# Adjusting pressure to reach a set density for GeO2 (rutile)

This section looks for the pressure at which the density of GeO2 (rutile) is 6.14 g/cm³, within 0.01 g/cm³. All runs use PBEsol in VASP 6.6.1. Calculations can be carried out only at the following settings: 0, 3, 6 and 9 GPa.

At 6 GPa, the first run gives 6.30 g/cm³. So far the result is too high, and pressure raises the density. This points to 3 GPa as the next setting, which yields 6.22 g/cm³. Using a straight line through the last two runs, the estimate is about 0.0 GPa. The nearest setting, 0 GPa, yields 6.14 g/cm³. The target of 6.14 g/cm³ is met at 0 GPa, with 6.14 g/cm³, after three runs.